Selecting a crystal from crystals that contain zirconium by its formation energy

The question is which of 11 crystals that contain zirconium has a formation energy within 0.090 eV/atom of -1.967 eV/atom. Calculations with PBEsol in VASP are made for one candidate after another.

Earlier calculations give the mean nearest-neighbour distance of every candidate. These values are collected in the table below.

```
candidate             mean nearest-neighbour distance (Å)
ZrCo6Pt4Si2 (P-6m2)                                 2.491
CaZrPt6B (P4mm)                                     2.491
ZrNb5CN5 (P4mm)                                     2.171
ZrHfSn2O8 (I-4)                                     2.014
ZrHfTi4N6 (P3m1)                                    2.143
ZrGe2SnO8 (C222)                                    1.928
Sr4Zr2HfTiO12 (P4/m)                                2.131
ZrAlAu (Imma)                                       2.778
ZrSi5N8 (Pm)                                        1.753
Zr2Hf3Ti2Si5 (C2)                                   2.717
ZrHfPb2O6 (Imm2)                                    2.096
```

The choice of candidates rests on earlier results for crystals that contain zirconium. In these, the formation energy is mostly higher where the mean nearest-neighbour distance is larger. The search starts with ZrHfPb2O6, which gives -2.613 eV/atom. A result that is too low calls for a larger mean nearest-neighbour distance. The candidate ZrNb5CN5 has 2.171 Å. It yields -1.247 eV/atom. A straight line through the last two results puts the target at a mean nearest-neighbour distance of about 2.131 Å. Of the crystals left, Sr4Zr2HfTiO12 comes nearest (2.131 Å) and gives -3.389 eV/atom. Since the result is too low, ZrHfTi4N6 is chosen next for its larger mean nearest-neighbour distance of 2.143 Å. It yields -1.924 eV/atom. With this result, the target of -1.967 eV/atom is met within the tolerance. The crystal sought has thus been found.